To find a net spin moment per atom of 1.070 μB, within 0.060 μB, among 11 crystals of space group Cmmm, I ran PBEsol calculations in VASP for one candidate after another.

For each candidate, the mean nearest-neighbour distance from earlier calculations is as follows.

```
candidate  mean nearest-neighbour distance (Å)
MnPbO4                                   1.937
ZrV3N4                                   2.070
TaVS4                                    2.340
VGeO4                                    1.898
Mn2FePd3                                 2.643
Ta2CuO6                                  1.953
Fe2CoNi9                                 2.454
Mn3Zn2Ag                                 2.646
MnZn6                                    2.582
BaNi3O4                                  1.968
Mn3Zn4Cu                                 2.568
```

As a guide, earlier results for crystals of space group Cmmm suggest that a larger mean nearest-neighbour distance usually goes with a larger net spin moment per atom, and candidates are chosen on that basis.

For the first candidate, TaVS4, the net spin moment per atom comes out as 0.096 μB. The value is too low. Moving to a larger mean nearest-neighbour distance, the next candidate was Mn3Zn2Ag, with 2.646 Å, and it gave 1.638 μB. A linear estimate from the last two results points to a mean nearest-neighbour distance near 2.533 Å. The closest remaining candidate is Mn3Zn4Cu, at 2.568 Å, which gives 1.045 μB. That matches the target of 1.070 μB, so this crystal is the one looked for.